This entry searches 10 crystals of space group P2 that contain silicon for a density of states near the Fermi level of 0.22 states/eV per atom within 0.01 states/eV per atom, calculating one candidate at a time by PBEsol in VASP. For each candidate, the table gives its volume per atom from earlier calculations.

\begin{tabular}{lr}
\hline
candidate & volume per atom (Å³) \\
\hline
Si4GeSn3 & 25.3 \\
TiVMoSi6 & 13.2 \\
TiTaMoSi6 & 13.8 \\
ZrTaMoSi6 & 14.5 \\
ZrTaNbSi6 & 14.9 \\
HfTaNbSi6 & 14.8 \\
HfTaMoSi6 & 14.4 \\
HfTiTaSi6 & 14.6 \\
ZrTiMoSi6 & 14.4 \\
HfTaVSi6 & 14.2 \\
\hline
\end{tabular}

I choose candidates with the help of earlier results for crystals of space group P2 that contain silicon: in these, the volume per atom and the density of states near the Fermi level mostly move in opposite directions, so a larger volume per atom points to a lower density of states near the Fermi level.

I start with ZrTiMoSi6 and obtain 0.27 states/eV per atom. That is too high, so I turn to a crystal with a larger volume per atom: ZrTaNbSi6, whose volume per atom is 14.9 Å³. It gives 0.22 states/eV per atom. This crystal meets the target of 0.22 states/eV per atom, so the search ends here.